The task is to identify which of 11 crystals that contain zirconium reaches a maximum zone-centre phonon frequency without LO shift of 337.80 cm⁻¹ within 10.00 cm⁻¹. Calculations with PET-OMAD-S in UPET treat one candidate at a time.

Earlier calculations provide the bulk modulus for all candidates. These values are collected below.

| candidate | bulk modulus (GPa) |
|---|---|
| ZrTa6C7 (Immm) | 293 |
| ZrHfTi2N2 (Amm2) | 188 |
| ZrTi7Si8 (Pmmm) | 130 |
| ZrNiSn (half-Heusler) | 125 |
| Zr4As5P3 (Pm) | 119 |
| Zr3Hf3RuN7 (I4mm) | 251 |
| Zr2Nb2CN3 (P4mm) | 245 |
| ZrTaV2N4 (R-3m) | 280 |
| ZrHfTi2N4 (R3m) | 253 |
| Zr4AlInN2 (P-6m2) | 131 |
| ZrTa3Si4 (Pmm2) | 164 |

Earlier results for crystals that contain zirconium show that those with a higher bulk modulus mostly have a higher maximum zone-centre phonon frequency without LO shift. This guides the choice of candidates. First, ZrTi7Si8 is calculated, giving a maximum zone-centre phonon frequency without LO shift of 382.20 cm⁻¹. This result is too high, so the next candidate has a lower bulk modulus: Zr4As5P3, with 119 GPa. It gives 341.58 cm⁻¹. This crystal fulfils the condition, which concludes the search.